A step-by-step screen of crystals of space group Amm2 for a wanted effective hole mass

The task is to pick out, from 12 crystals of space group Amm2, one that has an effective hole mass of 1.692 mₑ within 0.060 mₑ. We calculate the effective hole mass for a single candidate at a time with r2SCAN, run in VASP.

Before we start, it helps to look at what earlier calculations tell us. The following table gives the band gap for each candidate.

```
candidate	band gap (eV)
Ba3CdO4	0.581
ZrHfAl4O10	5.407
Al3InP4	1.698
Ca8Bi3SbO2	1.227
Ba3SnO4	1.988
Si15Ge	0.762
Cs2AgAuO2	1.671
ZnCd3Te3Se	1.082
ScTaSn2O6	2.703
MgHfTiO5	3.501
Zr2TiPb3O9	3.018
KYZr2O6	4.201
```

To choose among the candidates, we rely on earlier results for crystals of space group Amm2. In those, a larger band gap has mostly been accompanied by a larger effective hole mass.

1. To get started, we calculate ScTaSn2O6 and obtain 0.599 mₑ.
2. Since the result is too low, the next candidate should have a larger band gap. KYZr2O6, at 4.201 eV, gives 1.650 mₑ.

Since this result falls within the tolerance, we have found the crystal that matches 1.692 mₑ, after two runs.